### Selecting from lutetium-doped crystals on the basis of change in volume per atom

This study searches 17 lutetium-doped crystals for a change in volume per atom of -1.15 % within 0.20 %. Each candidate is evaluated in turn with r2SCAN as implemented in VASP 6.6.1. The distance to the site's neighbours of each candidate, known from earlier calculations, is listed below.

| candidate | crystal structure | defect | mean distance to neighbours (Å) |
|---|---|---|---|
| Cu2ZnSnSe4 | I-4 | Lu-doped, cell of 32 atoms | 2.6617 |
| MgO2 | Pa-3 | Lu-doped, cell of 48 atoms | 2.2041 |
| ZrSiO4 | I4_1/amd | Lu-doped, cell of 48 atoms | 2.2853 |
| MgO | rock salt | Lu-doped, cell of 54 atoms | 2.1824 |
| YC2 | I4/mmm | Lu-doped, cell of 24 atoms | 2.5951 |
| YBiO4 | I4_1/amd | Lu-doped, cell of 24 atoms | 2.3572 |
| YAl2 | cubic Laves | Lu-doped, cell of 24 atoms | 3.2734 |
| SrTiO3 | I4/mcm | Lu-doped, cell of 40 atoms | 2.1263 |
| PbTe | rock salt | Lu-doped, cell of 32 atoms | 3.1026 |
| ScAl3O6 | R3 | Lu-doped, cell of 40 atoms | 2.2048 |
| BaO2 | I4/mmm | Lu-doped, cell of 24 atoms | 2.5511 |
| ZrO2 | P4_2/nmc | Lu-doped, cell of 24 atoms | 2.2370 |
| ScIr2 | cubic Laves | Lu-doped, cell of 24 atoms | 3.1157 |
| ThPt2 | cubic Laves | Lu-doped, cell of 24 atoms | 3.2390 |
| Cu2ZnSnS4 | I-42m | Lu-doped, cell of 32 atoms | 2.5288 |
| CdSe | wurtzite | Lu-doped, cell of 36 atoms | 2.6848 |
| La2O3 | Ia-3 | Lu-doped, cell of 40 atoms | 2.2900 |

In the case of lutetium-doped crystals, earlier work shows that a larger distance to the site's neighbours is largely associated with a smaller change in volume per atom, and the search is steered accordingly.

The search starts with Lu-doped Cu2ZnSnSe4, yielding 0.52 %.

With the value too high, a larger distance to the site's neighbours is sought, and Lu-doped PbTe (3.1026 Å) is selected. It returns -0.72 %.

A linear estimate based on the two latest results gives a distance to the site's neighbours of about 3.2555 Å. The closest remaining crystal, Lu-doped ThPt2 (3.2390 Å), yields -1.02 %.

This crystal thus satisfies the target, and the search ends after three runs in total.